At which share of Te replaced by Bi does BeTe (wurtzite) have a lattice parameter a of 3.945 Å, to within 0.002 Å? We address this with PBEsol calculations in GPAW. The set of possible settings was limited to 0, 5.56, 12.5 and 25 %.

Run one is at 12.5 %, with a result of 3.937 Å. The target is higher than this. A second point at 0 % is taken to find the direction. It returns 3.952 Å. A straight line through the last two runs reaches the target at about 5.8 %. The nearest available setting is 5.56 %. It gives 3.945 Å. This value meets the target of 3.945 Å within the tolerance. The search is complete.